### Biaxial strain in the (111) plane needed for the target mean nearest-neighbour distance of KTaO3 (cubic perovskite)

Goal: the biaxial strain in the (111) plane at which the mean nearest-neighbour distance of KTaO3 (cubic perovskite) reaches 2.170 Å, within 0.001 Å. Calculations with PBEsol in GPAW 26.7.0 answer this. At present, runs can be done only at 0, +0.8, +1.6 and +2.4 %.

We start at 0 % and obtain 2.161 Å. So far the result is too low, and stretching a crystal usually moves its atoms apart. The search therefore moves to +1.6 %, giving 2.170 Å. The result meets the target of 2.170 Å within tolerance, and the search is complete.